# Finding the isotropic strain that sets the volume per atom of BaZrO3 (cubic perovskite)

For BaZrO3 (cubic perovskite), the isotropic strain is changed until the volume per atom is 15.4 Å³, within 0.1 Å³. All runs are done with PBEsol in the unnamed plane-wave code. Only the values 0, +0.6, +1.2, +1.8, +2.4 and +3 % can be sampled in the calculations.

We start at +3 %. The result is 16.0 Å³. The last value was too high. It is known that a stretched lattice has more volume per atom. This points to +1.8 % as the next setting. The run gave 15.4 Å³. This meets the target of 15.4 Å³ within the tolerance. The search ends.